### Search over strain along [0001] under uniaxial stress for a chosen transverse strain of Hf4TiC2N3 (R3m)

The aim is to find the strain along [0001] under uniaxial stress that brings the transverse strain of Hf4TiC2N3 (R3m) to -0.293 %, with a tolerance of 0.030 %. Runs were done with r2SCAN in VASP. The available settings are limited to -1.5, -0.75, +0.75 and +1.5 %.

A first calculation was made at -1.5 %, giving 0.329 %. The value so far is too high. Since a crystal that is stretched in one direction usually shrinks across it, the next run uses -0.75 %, which gives 0.164 %.

A linear estimate from the last two runs puts the target at about +1.33 %. The closest setting available, +1.5 %, was used and gives -0.302 %. That lies within the tolerance, and no further runs were needed.